At which biaxial strain in the (0001) plane does the mean nearest-neighbour distance of Ru (hcp) reach 2.6411 Å, within 0.0009 Å? Calculations with PET-OMat-S in UPET are used to find it. Calculations are limited to -3, -2, -1 and 0 %.

A first calculation at 0 % yields 2.6589 Å. The current value is too high. Since stretching a crystal usually moves its atoms apart, the next run uses −1 %, which gives 2.6583 Å. Not yet far enough. The search continues to −2 %, where the result is 2.6578 Å. The change was in the right direction but too small. A run further on, at −3 %, yields 2.6414 Å. This is within the tolerance, and the search ends after four runs.

The following table gives all runs in the order in which they were carried out.

| strain (%) | mean nearest-neighbour distance (Å) |
|---|---|
| 0 | 2.6589 |
| −1 | 2.6583 |
| −2 | 2.6578 |
| −3 | 2.6414 |